The share of As replaced by Ge at which the lattice parameter c of GaInAs2 (P-4m2) reaches 6.1447 Å, within 0.0100 Å, was sought by calculations at the PET-OMat-S+D3(BJ) level with UPET 0.3.1. For this search, computations are limited to the settings 0, 6.25, 12.5 and 25 %.

Initially, 6.25 % was used, and 5.9480 Å was obtained. With the value below the target and only one run available, a second point was required. At 25 %, 6.1436 Å was obtained. The target of 6.1447 Å is thus met within the tolerance, and the search is ended after two runs.